At which share of O replaced by S does the maximum zone-centre vibration frequency of Zn3CdO4 (Amm2) reach 543.0 cm⁻¹, within 10.0 cm⁻¹? We answer this with SevenNet-l3i5 calculations in SevenNet. The workflow accepts only 0, 25, 50, 75 and 100 % as settings, so the answer has to come from this list.

Our first run uses 25 % and returns 505.2 cm⁻¹.

The result falls short, and a single run does not tell us which way to move. A run at 75 % gives 372.2 cm⁻¹.

A straight line through the last two points meets the target at roughly 11 %. At 0 %, the nearest setting, we get 541.9 cm⁻¹.

This meets the target of 543.0 cm⁻¹ within the tolerance, which ends the search after three runs.